**Screening crystals that contain calcium for a target maximum zone-centre phonon frequency without LO shift**

To find a crystal among 14 crystals that contain calcium with a maximum zone-centre phonon frequency without LO shift of 799.9 cm⁻¹, within 40.0 cm⁻¹, the candidates were calculated one by one with PBE, using Quantum ESPRESSO 7.5.

Values of the volume per atom for all candidates came from earlier calculations and are shown below.

```
candidate  structure  volume per atom (Å³)
CaF2          rutile                16.375
Ca3SnO         Pm-3m                22.707
CaCl2         rutile                29.050
CaSnB2O6         R-3                11.335
RbCaIBr2        Pmma                40.870
Ca2PbF6        P-3m1                15.280
Ca3Cd          Fm-3m                33.276
CaMgAsI         Pmm2                37.292
Ba3CaBr8       Pm-3m                37.034
CaMg2As2       P-3m1                23.712
CaS         P6_3/mmc                28.276
CaCl2       fluorite                25.548
CaCd2Sb2       P-3m1                29.300
CaHCl         P4/nmm                18.116
```

In selecting candidates, I relied on the trend found earlier for crystals that contain calcium: those with a larger volume per atom mostly showed a lower maximum zone-centre phonon frequency without LO shift.

The calculation for Ba3CaBr8, the first candidate, gave 126.6 cm⁻¹. Since the result was too low, the next candidate was chosen with a smaller volume per atom. This was CaHCl (18.116 Å³), which gave 1053.8 cm⁻¹. Based on a linear estimate from the last two results, the target corresponded to a volume per atom of about 23.296 Å³. Next came CaMg2As2, the nearest remaining candidate (23.712 Å³), which gave 269.1 cm⁻¹. A straight line through the last two results gave about 19.927 Å³ for the volume per atom at the target. The candidate left closest to this was Ca3SnO, at 22.707 Å³, and it gave 279.6 cm⁻¹. The search ended without a match. Based on the results and the rule that guided the search, the wanted crystal should have had a volume per atom between 18.116 Å³ and 22.707 Å³, but none of the untried candidates fell in that range. The closest result was that of CaHCl, at 1053.8 cm⁻¹.